## On the biaxial strain in the (0001) plane needed for a given in-plane stress in W4TeSe7 (P3m1)

The question here is the biaxial strain in the (0001) plane at which W4TeSe7 (P3m1) attains an in-plane stress of 4.481 GPa, within 0.600 GPa, and it is answered by calculations with SevenNet-0+D3(BJ) in SevenNet 0.13.0. Runs could be performed at -3, -1.5, +1.5 and +3 % and at no other settings.

The search begins at -1.5 %, which gives -3.239 GPa. The value so far was too low. Since more stretching needs more tensile stress, the next run moved to +3 %, which gave 5.869 GPa.

The runs at -1.5 % and +3 % lie on either side of the target. At +1.5 %, between them, the value is 3.038 GPa. In the end, none of the available settings is suitable. The target of 4.481 GPa sits between the results of +1.5 % and +3 %, neither of which is close enough. The best available is +3 %, at 5.869 GPa, while linear interpolation points to about +2.3 %.